# Locating a specified formation energy among crystals that contain rhenium

The task is to find which of 14 crystals that contain rhenium has a formation energy of -0.237 eV/atom, within 0.030 eV/atom. The formation energy is calculated for one candidate at a time with PBE+D3(BJ) in VASP.

Values of the volume per atom, known from earlier calculations, are available for every candidate:

```
candidate	volume per atom (Å³)
ReMoSe2S2 (P3m1)	18.145
Re2TeSe3 (P-3m1)	20.158
Re2Sn2SeS7 (P3m1)	19.983
Re2W2Se5S3 (P3m1)	18.610
Hf2ReWSe8 (Pmm2)	21.444
ReMoS4 (P-6m2)	16.998
Re4Se5S3 (Cm)	18.832
TiReSe4 (P-6m2)	20.276
Re2Sn2SeS7 (Pm)	19.757
ReWS4 (R3m)	17.269
ReMo3Se2S6 (Cm)	17.755
ReMo3Se3S5 (Pm)	18.082
ReWSe2S2 (P-3m1)	18.288
ReSnSe4 (P-6m2)	22.272
```

In crystals that contain rhenium, the formation energy is mostly higher when the volume per atom is larger, as earlier results show. The search uses this trend to pick candidates.

For ReMoSe2S2, the first candidate, the result is -0.538 eV/atom. To raise the result, the search moves to a larger volume per atom, choosing Re2Sn2SeS7 (P3m1) (19.983 Å³). Its result is -0.231 eV/atom. The result is close enough to the target, and the search stops at this crystal.